**Finding the right biaxial strain in the (110) plane for a chosen band gap in TiSiC2 (P-4m2)**

At which biaxial strain in the (110) plane does the band gap of TiSiC2 (P-4m2) reach 0.830 eV, within 0.008 eV? Calculations with G0W0@PBE in VASP can answer this. A separate method, PBEsol, was used earlier to relax the crystal structures. Runs were possible at a fixed set of settings only. These were -3, -2, -1 and 0 %.

A first calculation at -1 % gives 0.815 eV. That is too low. One run does not show which way to go, so we try 0 %. It gives 0.855 eV. Between -1 % and 0 % there are no other settings to try. Their results fall on either side of 0.830 eV, but neither is close enough. The nearer one is -1 %, which gives 0.815 eV. A straight line between the two results crosses the target at about -0.6 %.